Looking through crystals of space group P4/mmm that contain ruthenium for the right density

Goal: find a crystal among 14 crystals of space group P4/mmm that contain ruthenium with a density of 9.36 g/cm³ ± 0.30 g/cm³. Each candidate gets its own PBE run in VASP 6.6.1. Here is the known mean atomic mass for every candidate:

| candidate | mean atomic mass (u) |
|---|---|
| TiRuPb2O6 | 65.93 |
| Al2RhRu | 64.49 |
| Cr6CoRuN2 | 50.00 |
| MnAlRu6 | 86.04 |
| Fe2CoRu | 67.92 |
| Nb2FeRu | 85.68 |
| CoRu | 80.00 |
| RuW | 142.45 |
| CaRu2PbO6 | 54.54 |
| Ta2FeRu | 129.70 |
| V2FeRu | 64.70 |
| NiRu | 79.88 |
| Al2CoCuRu2 | 63.10 |
| MnCo2Ni2Pt2Ru | 97.68 |

The choice leans on earlier results for crystals of space group P4/mmm that contain ruthenium, where a higher mean atomic mass has mostly meant a higher density.

The first run is for RuW: 15.77 g/cm³. Too high. Going to a lower mean atomic mass, I picked NiRu (79.88 u), which gives 10.71 g/cm³. A straight line through the last two results puts the target at a mean atomic mass of about 63.19 u. Among the remaining candidates, Al2CoCuRu2 comes nearest, at 63.10 u. It gives 8.19 g/cm³. The last two results, joined by a straight line, point to a mean atomic mass of about 70.89 u. Among the candidates left, Fe2CoRu is nearest, with 67.92 u, and gives 9.13 g/cm³. That matches the target of 9.36 g/cm³, and the search is done after four runs.